Reaching a target minimum direct gap in MgF2 (rutile) by varying the biaxial strain in the (001) plane

The question addressed by these LDA calculations in CP2K is at which biaxial strain in the (001) plane the minimum direct gap of MgF2 (rutile) equals 6.81 eV, within a tolerance of 0.01 eV. Runs can be performed at -1, -0.5, 0, +0.5 and +1 %, and at no settings in between.

We start at 0 %, where the calculation yields 6.73 eV. As the result is too low and the direction of change is not yet known, we try -1 % next and obtain 6.81 eV. The result lies within the tolerance, and the search is complete after two runs.